We want the minimum direct gap of SnS (Pnma) at 0.980 eV, within 0.010 eV. Calculations with rVV10 in Quantum ESPRESSO tell us which biaxial strain in the (100) plane achieves this. Runs are available at -2.4, -1.2, 0, +1.2 and +2.4 % and at no other setting, so the answer must be one of these.

The first run, at 0 %, gives 1.029 eV. That is too high, and one run does not show which way to go, so we try +2.4 %. It gives 1.141 eV. If we draw a straight line through the last two results, it hits the target near -1.0 %. At -1.2 %, the nearest setting, we obtain 0.974 eV. That value lies close enough to the target, 0.980 eV, and we stop after three runs.